Calculations with WC, performed in SIESTA, are used to locate the thickness of a hydrogen-capped film with (11-20) faces at which SiC (wurtzite) has a minimum direct gap of 3.6 eV, within 0.1 eV. The geometries were not optimised in these calculations but taken from an earlier relaxation with PBE. Calculations are available only at the following settings: 4.6, 6.2, 7.7 and 9.3 Å.

Starting at 9.3 Å gives a value of 2.8 eV. With the extreme setting of the first run giving too low a result, every remaining candidate lay on a single side of it. Of these, 6.2 Å was tried next, and the calculation returned 3.3 eV. The last step went the right way but not far enough, so the next run is at 4.6 Å, further on. It gives 3.6 eV. The value is acceptably close to 3.6 eV, and no further runs are required.